Using G0W0@PBE in ABINIT, I searched for the strain along [0001] under uniaxial stress at which Al2GaAs2P (P3m1) has a band gap of 1.76 eV, within 0.01 eV. For the structures themselves, a prior relaxation with PBE was used. Settings other than -1.5, -0.75, 0, +0.75 and +1.5 % could not be run, so only those values are covered.

At −0.75 %, the first calculation comes out at 1.81 eV.

To see which way to go from a value that is too high, a second run at −1.5 % is needed. It gives 1.83 eV.

Moving that way didn't help, so the run goes to 0 % instead. It gives 1.79 eV.

Still short of the target after a step the right way, so the run goes on to +1.5 %. It gives 1.74 eV.

From a linear estimate through the last two runs, the target should be near +0.90 %. The closest available setting, +0.75 %, gives 1.76 eV.

That is within tolerance of the target, so the search stops here.